This section looks for a band gap of 3.181 eV, within 0.200 eV, among 14 crystals that contain rubidium. We compute the band gap of each candidate separately, with PBEsol in Quantum ESPRESSO 7.5.

The following table lists the formation energy of the candidates. All values come from earlier calculations.

```
candidate    structure  formation energy (eV/atom)
CsRbAs2O4       Pmc2_1                     -1.5096
Rb2BaZnF6       P4/mmm                     -2.8224
Rb2TeSe4          C2/m                     -0.6220
Rb4Au6S5          P31m                     -0.6004
RbC8            P6/mmm                     -0.0717
Rb2Sn2O3          R-3m                     -1.4724
Cs2Rb2NCl           Pm                     -0.3202
Rb4Al3GaO8       P-4m2                     -2.3495
RbScTa2O6        I-42m                     -2.6138
Cs6RbKI4Br4       C2/m                     -1.7917
RbAg3Br4         Pm-3m                     -0.6078
RbOs2Se6         Fd-3m                     -0.0028
Rb4TiPtF12       P-3m1                     -2.7300
RbNa5            P-3m1                      0.0347
```

Earlier results for crystals that contain rubidium show that those with a higher formation energy mostly have a smaller band gap. This guides the choice of candidate. The first candidate is Rb4Au6S5. Its band gap comes out at 2.156 eV. The value falls short of the target. A lower formation energy is called for. Rb2Sn2O3 has -1.4724 eV/atom and gives 0.948 eV. Rb2Sn2O3 does not follow the rule of thumb. Its result is further from the target. Other factors besides the formation energy must matter. We go on. Since the result is too low, Rb2BaZnF6 comes next. Its formation energy of -2.8224 eV/atom is lower. The calculation gives 3.940 eV. By a straight line through the last two results, the target needs a formation energy of about -2.4799 eV/atom. We pick Rb4Al3GaO8, whose formation energy of -2.3495 eV/atom is closest. It gives 3.182 eV. This is the crystal that was looked for. The search took four runs.